Among 11 crystals that contain bismuth, we look for one whose density comes to 8.145 g/cm³, allowing 0.200 g/cm³. The density is obtained with PBE in SIESTA, candidate by candidate. Each candidate's mean atomic mass is known beforehand and appears in the table below.

| candidate | structure | mean atomic mass (u) |
|---|---|---|
| KSrSnBiO6 | F-43m | 55.0 |
| BiSbTe2Se | Pm | 133.0 |
| LuBi | rock salt | 192.0 |
| SrCaCu2Bi4 | P4mm | 136.3 |
| TaBiO4 | P-4m2 | 75.7 |
| LiLaBi2 | P4/nmm | 141.0 |
| NaLiBi2F12 | R-3m | 42.2 |
| SrCaCr2Bi4 | P4mm | 133.5 |
| LiHf2BiO6 | C2/m | 66.9 |
| AuBi3 | P4/mmm | 206.0 |
| Sr3BiN | Pm-3m | 97.2 |

Among crystals that contain bismuth, a higher mean atomic mass has mostly gone together with a higher density in earlier results, and the search makes use of this. We begin with KSrSnBiO6, which gives 6.011 g/cm³. With the last value too low, Sr3BiN is taken next, as its mean atomic mass (97.2 u) is higher. The calculation yields 5.569 g/cm³. The step to Sr3BiN did not bring the value closer to the target, despite the rule of thumb. Evidently the mean atomic mass is not the only factor, and the search proceeds. Being too low, the value points to a higher mean atomic mass. Accordingly, LiLaBi2 (141.0 u) is calculated next, giving 8.117 g/cm³. Since this falls within the tolerance, the search is complete and this crystal is the answer.